This search fixes the thickness of a film with (111) faces for which CaF2 (fluorite) reaches a minimum direct gap of 6.72 eV, give or take 0.01 eV. Calculations: PBE, Quantum ESPRESSO. The only settings we can calculate are 6.3, 9.4, 12.5 and 15.7 Å.

We begin with 15.7 Å, which yields 6.87 eV. The value from the first run, at an end of the range, is too high. The search therefore continues on the remaining side with 9.4 Å, and the result is 6.81 eV. We continue in the same direction, to 6.3 Å, since the last step falls short. Result: 6.72 eV. This meets the target of 6.72 eV, so no further runs are needed.